The task: find the biaxial strain in the (001) plane at which CoCu5Pt (Cm) has a volume per atom of 12.132 Å³, within 0.020 Å³. We calculate with PBEsol in the unnamed plane-wave code. Runs are available at -1, 0, +1 and +2 % and at no other setting, so the answer must be one of these.

Our first setting is 0 %. It gives 11.854 Å³. So far the result is too low. We know that stretching a crystal usually gives it more volume. This points us to +1 %, and the run there gives 11.987 Å³. We fit a straight line to the last two runs and read off about +2.1 %. The run at +2 %, nearest to that, gives 12.128 Å³. The result matches 12.132 Å³ within the tolerance, which ends the search.